Among 9 crystals that contain arsenic, one with a density of 4.2 g/cm³, within 0.1 g/cm³, is sought. Candidates are calculated one at a time with PBE in GPAW 26.7.0. The mean atomic mass of each candidate is already known:

<table>
<tr><th>candidate</th><th>mean atomic mass (u)</th></tr>
<tr><td>Ga5Sb4As (Imm2)</td><td>91.06</td></tr>
<tr><td>AlGeAsSe (P4/mmm)</td><td>63.38</td></tr>
<tr><td>SnPbBiAs (R3m)</td><td>152.45</td></tr>
<tr><td>Y3ZnTlAs2P2 (Cmm2)</td><td>83.14</td></tr>
<tr><td>AlBBiAs (P3m1)</td><td>80.42</td></tr>
<tr><td>Ga4AsP3 (P-43m)</td><td>55.84</td></tr>
<tr><td>AgAs2 (Pa-3)</td><td>85.90</td></tr>
<tr><td>TiAs (rock salt)</td><td>61.39</td></tr>
<tr><td>Al2GaSbAs2 (Cm)</td><td>65.88</td></tr>
</table>

For crystals that contain arsenic, earlier results show that the density is mostly higher when the mean atomic mass is higher, so the next candidate is chosen with that in mind.

1. The first calculation, for SnPbBiAs, gives 7.0 g/cm³.
2. The result is too high. Next is Al2GaSbAs2, whose mean atomic mass is lower at 65.88 u, and it gives 4.3 g/cm³.

This crystal meets the target within the tolerance, which ends the search.